The effective hole mass we want: a search through crystals that contain selenium

Which of 11 crystals that contain selenium has an effective hole mass of 0.6 mₑ, to within 0.1 mₑ? I answer it with HSE06 in the unnamed code, one candidate after another. The table below lists the band gap of each candidate from earlier calculations.

| candidate | band gap (eV) |
|---|---|
| ZnHgSe2 (Cm) | 0.9 |
| MgCd3Se4 (P-43m) | 2.0 |
| YCuSeO (P4/nmm) | 2.4 |
| MgSe (rock salt) | 2.7 |
| CaCu2Se2 (P-3m1) | 1.8 |
| CaMgGaAgSe4 (I-4) | 2.4 |
| ZnBiAsSe (R3m) | 0.6 |
| ZnCu2GeTeSe3 (P1) | 1.1 |
| ScZnAsSe (R3m) | 2.3 |
| AlInCu2SeS3 (P1) | 1.9 |
| Al4GeSb2Se (I-42m) | 1.4 |

For crystals that contain selenium, earlier results show the band gap and the effective hole mass mostly rising together. I use this to pick the next candidate. ScZnAsSe goes first, at 1.5 mₑ. That is too high, so I take a crystal with a smaller band gap next: ZnCu2GeTeSe3, whose band gap is 1.1 eV. It gives 0.3 mₑ. Going by a straight line through the last two results, the target lies near a band gap of 1.4 eV. The closest remaining candidate is Al4GeSb2Se, at 1.4 eV, which gives 0.2 mₑ. Al4GeSb2Se breaks the rule of thumb and lands further from the target. The band gap is only part of it. Since the result lies below the target, I pick AlInCu2SeS3, whose band gap is larger at 1.9 eV. It gives 0.5 mₑ. That is within the tolerance, so this is the crystal the search was for.